Calculations at the PBEsol level in VASP were used to locate the strain along [100] under uniaxial stress at which HfO2 (Pca2_1) attains a density of 10.58 g/cm³, to within 0.01 g/cm³. Runs can be carried out only at 0, +0.8, +1.6 and +2.4 %, with no intermediate settings.

We began at +1.6 %, which yields 10.62 g/cm³.

With the current value too high, the choice of the next setting follows from the fact that stretching a crystal usually lowers its density. Accordingly, +2.4 % is calculated next and yields 10.58 g/cm³. This value is within the tolerance, so the search ends after two runs.